At what biaxial strain in the (100) plane does InTe (I4/mcm) reach a volume per atom of 32.991 Å³, within 0.040 Å³? I addressed this with a series of r2SCAN calculations in the unnamed plane-wave code. Calculations can be carried out only at the following settings: -2.4, -1.6, -0.8 and 0 %.

I started the search at 0 %, which gave 33.316 Å³. Given that stretching a crystal usually gives it more volume, and that the value so far was too high, the appropriate next setting was -0.8 %. At this setting I found 32.999 Å³. This lies within the tolerance around the target of 32.991 Å³, so I ended the search after two runs.